## Crystals of space group I-4 screened by volume per atom

Calculations with PET-OMat-S in UPET 0.3.1 are used to find which of 12 crystals of space group I-4 has a volume per atom of 30.11 Å³. Candidates are taken one by one, and a deviation of up to 0.70 Å³ is accepted.

The known mean atomic masses of the candidates are listed below.

| candidate | mean atomic mass (u) |
|---|---|
| InGe2BiP4 | 74 |
| GeSn5N8 | 56 |
| GaInCu2S4 | 55 |
| SiGe5N8 | 36 |
| GaInCu2Te4 | 103 |
| AlGa4Sb5 | 91 |
| Si5CN8 | 19 |
| GaCuHg2Se4 | 106 |
| BaCaW2O8 | 56 |
| ScAl2GaN4 | 28 |
| ZrSi4GeN8 | 28 |
| GaInCu2Se4 | 78 |

For crystals of space group I-4, earlier results show that the volume per atom is mostly larger where the mean atomic mass is higher. This helps in choosing which candidate to try. Si5CN8 is calculated first. The result is 9.06 Å³. Since the value is too low, GaInCu2Te4 is chosen next for its higher mean atomic mass, 103 u. It gives 29.68 Å³. That matches the target of 30.11 Å³, so this is the crystal sought. The search stops here.